The question is which pressure gives ZnCdSeS (P3m1) a minimum direct gap of 1.647 eV, within 0.006 eV. Runs at several settings with HSE06@PBE in GPAW 26.7.0 answer it. All geometries had been relaxed with PBE prior to the calculations reported here. For reference, the available settings are 0, 1, 2 and 4 GPa, and no others.

At 0 GPa, the first calculation yields 1.539 eV. Since the first run already used the outermost setting and fell short, only one side of the range is left to try. With 1 GPa, the value comes out at 1.571 eV.

The last two points define a straight line that meets the target at about 3.4 GPa. At 4 GPa, the closest available setting, the value is 1.651 eV. This falls within the tolerance, so the search is complete.